To find the biaxial strain in its plane at which the band gap of PbO (single layer) comes to 2.24 eV within 0.02 eV, we ran LDA (VWN) calculations in FLEUR MaX-R8.1. The structures used here had been relaxed beforehand with PBE. Calculations could be set up at 0, +0.75, +1.5 and +3 % and at no other settings.

The first run, at 0 %, gave 2.42 eV.
After the first run at the end of the range gave too high a value, the only settings left were on one side of it. We ran +1.5 % next. The result was 2.25 eV.
This was close enough to 2.24 eV, which ended the search after two runs.